For GaInS2 (P-6m2), the aim was to find the pressure at which the volume per atom reaches 23.7 Å³, to within 0.1 Å³. The calculations were made with r2SCAN+D3(BJ)-ATM in the unnamed code. The calculations can only be carried out at 0, 0.5, 1, 1.5 and 2 GPa, so the answer is limited to these settings.

A first run at 0 GPa gave a value of 24.1 Å³. With the result too high, I relied on the fact that pressure lowers the volume per atom. That points towards 0.5 GPa, which gave 23.7 Å³. With this result the target is met within the tolerance, after two runs.